Using r2SCAN in VASP, we calculated the electron affinity of one candidate at a time, looking among 9 films with (11-20) faces for a value of 4.250 eV within 0.070 eV. All crystal structures had been relaxed beforehand with PBEsol. Earlier calculations had given the band gap for every candidate. These values are collected in the following table.

| candidate | crystal structure | film | band gap (eV) |
|---|---|---|---|
| AgBr(11-20) | wurtzite | 4.4 Å | 2.54 |
| NaYSO(11-20) | P3m1 | 8.5 Å | 3.33 |
| Al3In2P5(11-20) | R3m | 6.0 Å | 0.82 |
| GeTe(11-20) | R3m | 6.2 Å | 0.56 |
| Hg5Se4S(11-20) | R3m | 6.5 Å | 0.97 |
| KBiS2(11-20) | – | 10 Å, K at the surface | 1.47 |
| AlBAsN(11-20) | R3m | 9.8 Å | 1.01 |
| NiTeSe(11-20) | P3m1 | 3.7 Å | 0.15 |
| ZnCdO2(11-20) | – | 8 Å, Cd at the surface | 1.10 |

For films with (11-20) faces, earlier results indicated that a larger band gap mostly went with a smaller electron affinity. We used this to choose among the candidates. We began with AgBr(11-20) and obtained 3.510 eV. Since the value was below the target, the search moved to a smaller band gap with KBiS2(11-20), at 1.47 eV, which gave 3.010 eV. For KBiS2(11-20), the result went the wrong way despite the rule of thumb. Clearly band gap was not all that mattered, and the search continued. Since the value was below the target, the search moved to a smaller band gap with NiTeSe(11-20), at 0.15 eV, which gave 4.287 eV. With the value inside the tolerance around the target of 4.250 eV, this crystal was the answer, found after three runs.